Which of 10 crystals of space group P6_3/mmc has an elastic constant C11 of 160 GPa, within 6 GPa? We calculate the elastic constant C11 with EAM in LAMMPS, one candidate at a time.

Earlier calculations supply the mean nearest-neighbour distances listed here for all candidates.

```
candidate  mean nearest-neighbour distance (Å)
Ni2Mo                                   2.4938
CoCu3                                   2.5250
Ni2Pd                                   2.4580
Ag3Pt                                   2.8083
Pd                                      2.7440
Mg                                      3.1780
Au                                      2.8800
MgAlAu2                                 2.7792
TiAg3                                   2.8944
Ag                                      2.8870
```

In crystals of space group P6_3/mmc, a larger mean nearest-neighbour distance usually comes with a lower elastic constant C11, according to earlier results. The search relies on this. We start with Pd. Its elastic constant C11 comes out as 274 GPa. Since the value is too high, we choose Mg, whose mean nearest-neighbour distance is larger at 3.1780 Å. Its result is 66 GPa. The value is too low. Next comes Au, with a smaller mean nearest-neighbour distance of 2.8800 Å, and it gives 210 GPa. That is too high, so the next candidate has a larger mean nearest-neighbour distance: TiAg3, at 2.8944 Å. It gives 156 GPa. This crystal is the one the search looks for, and the search ends after four runs.